## The pressure at which AlGaPN (R3m) attains a specified lattice parameter a

This brief records a search for the pressure that brings the lattice parameter a of AlGaPN (R3m) to 3.4644 Å, to within 0.0040 Å, using PBE as implemented in VASP. The admissible settings are limited to 0, 2, 4, 6 and 8 GPa.

The search begins at 2 GPa, which gives 3.5232 Å. At this stage the result is too high. It is known that pressure usually shortens the lattice parameters. The search therefore moves to 4 GPa, where the value is 3.4994 Å.

The direction was correct, though the step was too small. At 8 GPa, further on, the value is 3.4566 Å. As 4 GPa and 8 GPa bracket the target, the search continues at 6 GPa, which lies between them. The value there is 3.4773 Å. The search ends without a suitable setting. Settings 6 GPa and 8 GPa are adjacent and bracket the target of 3.4644 Å, but both results fall outside the tolerance. Of the two, 8 GPa comes closest, at 3.4566 Å. A straight line between them would meet the target near 7.2 GPa.